### Setting the mean nearest-neighbour distance of LiAlO2 (R-3m) by biaxial strain in the (0001) plane

This search determines the biaxial strain in the (0001) plane that brings the mean nearest-neighbour distance of LiAlO2 (R-3m) to 1.92 Å (tolerance 0.01 Å). Each run is a rigid-ion Morse calculation in LAMMPS. Runs are available only at -2.4, -1.2, 0, +1.2 and +2.4 %.

The search starts at 0 %, where the value is 1.95 Å. The last result is too high. Given that stretching a crystal usually moves its atoms apart, the search continues with −1.2 %. The result there is 1.94 Å.

A linear estimate from the last two runs puts the target near −3.6 %. The closest setting available is −2.4 %, and it yields 1.92 Å. This meets the target of 1.92 Å within the allowed deviation. No further runs are needed.